Among 9 crystals that contain magnesium, one is sought whose Young's modulus is 35.6 GPa within 5.0 GPa. Calculations with SevenNet-l3i5 in SevenNet are run on one candidate after another.

For reference, the table below gives the mean nearest-neighbour distance of the candidates, taken from earlier calculations.

```
candidate,structure,mean nearest-neighbour distance (Å)
Mg2Cu3O5,C2/m,1.9897
MgZn3Si4N8,R-3m,2.0005
MgS,rock salt,2.6141
Mg3Te2Se,P6_3mc,2.7041
MgZnSe2,Cmmm,2.5116
MgZnCdO3,P1,2.0332
MgMnCo2Ag2,P2_1/m,2.5144
MgHfInC,P-6m2,2.4845
SrMg,CsCl type,3.6291
```

For crystals that contain magnesium, the mean nearest-neighbour distance and the Young's modulus have mostly moved in opposite directions in earlier results. So we pick candidates with that in mind. Candidate one is SrMg, which gives 26.0 GPa. The result is too low. We move to MgS, whose mean nearest-neighbour distance is smaller at 2.6141 Å, and get 107.9 GPa. The last result sits above the target. Next comes Mg3Te2Se, with its larger mean nearest-neighbour distance of 2.7041 Å, and it gives 36.1 GPa. This is the one. No further candidates are needed.